**Finding the share of Li replaced by Cs that gives LiF (rock salt) a set longitudinal speed of sound**

The task: find the share of Li replaced by Cs that gives LiF (rock salt) a longitudinal speed of sound of 2.88 km/s, within 0.10 km/s. We calculate with PBEsol in VASP. The runs exist for 0, 25, 50, 75 and 100 %, and for no other settings.

The first run, at 75 %, gives 3.26 km/s. The value is too high. One run does not show which way to go, so we try 50 %. It gives 3.77 km/s.

The last two runs give a linear estimate of about 94 %. We choose 100 %, the closest setting, and find 2.92 km/s. This is close enough. We end the search here.